### Matching a specified maximum zone-centre phonon frequency without LO shift among crystals that contain lead

This search determines which of 12 crystals that contain lead reaches a maximum zone-centre phonon frequency without LO shift of 235 cm⁻¹ within 20 cm⁻¹. The maximum zone-centre phonon frequency without LO shift is obtained with LDA in CP2K, for one candidate per run. For each candidate, the mean nearest-neighbour distance from earlier calculations is as follows.

| candidate | mean nearest-neighbour distance (Å) |
|---|---|
| Pb7TeSe6 (C2/m) | 3.006 |
| ZnPbI4 (R-3m) | 2.997 |
| Ge3Pb (P3m1) | 2.504 |
| Si2Ge2PbC (Imm2) | 2.103 |
| SnPbSe2 (P4/nmm) | 2.950 |
| Hg3PbTe4 (P-43m) | 2.851 |
| SiPbAs2 (R3m) | 2.429 |
| Pb2TeS (P4/mmm) | 3.052 |
| ZrTiPb2O6 (Pmm2) | 2.014 |
| HgPb3Te3S (Pmm2) | 2.830 |
| Pb4TeSeS2 (P3m1) | 2.797 |
| CdPbTeSe (R3m) | 2.921 |

The choice is guided by earlier results for crystals that contain lead: in these, the maximum zone-centre phonon frequency without LO shift is mostly lower where the mean nearest-neighbour distance is larger.

Starting with Ge3Pb, the calculation yields a maximum zone-centre phonon frequency without LO shift of 265 cm⁻¹.

The value is too high. Pb4TeSeS2, with its larger mean nearest-neighbour distance of 2.797 Å, is calculated next and yields 229 cm⁻¹.

The search is complete: the crystal sought has been identified after two runs.